The question for WMoSeS3 (P3m1) is at which biaxial strain in the (0001) plane its minimum direct gap reaches 1.61 eV, within 0.02 eV. We answer it with PBE+D3(BJ) calculations in GPAW. The choice is restricted to the settings we can actually run, which are -1.2, 0, +1.2 and +2.4 %.

At +2.4 %, the first result is 1.32 eV.

Run one was already at the end of the range, and the value was too low. That leaves one direction to go, so the next run used +1.2 %. Result: 1.46 eV.

The straight line through the two most recent runs hits the target around −0.1 %. At 0 %, the nearest available setting, we get 1.62 eV.

That result is within the tolerance, which wraps up the search after three runs.